# Searching crystals of space group R3m that contain arsenic for a wanted minimum direct gap

We search 15 crystals of space group R3m that contain arsenic for a minimum direct gap of 2.38 eV, within 0.08 eV, calculating one candidate after another with HSE06 as implemented in VASP. The crystal structures had been relaxed beforehand with LDA. Each candidate's mean atomic mass is known in advance, as the following table shows.

| candidate | mean atomic mass (u) |
|---|---|
| Al2BiAs | 84.5 |
| AlB3As2P2 | 33.9 |
| GaInSbAs | 95.3 |
| Al2SbAs | 62.7 |
| Al2Ga3Sb3As2 | 77.8 |
| AlGa4As3P2 | 59.3 |
| NaYAsBr | 66.7 |
| GaInAsP | 72.6 |
| Al3BAs4 | 48.9 |
| B2SbAs | 54.6 |
| GaAlAs2 | 61.6 |
| AlBAs2 | 46.9 |
| AlGa4As5 | 68.0 |
| InAgAsI | 106.1 |
| Al2Ga3As2P3 | 50.6 |

Among crystals of space group R3m that contain arsenic, earlier results indicate that the mean atomic mass and the minimum direct gap tend to move in opposite directions. This is used to guide the choice.

Starting with AlBAs2, the calculation gives 1.47 eV. With the result below the target, we try AlB3As2P2, whose mean atomic mass of 33.9 u is lower. Its result is 2.30 eV. This crystal fits the target of 2.38 eV, which ends the search.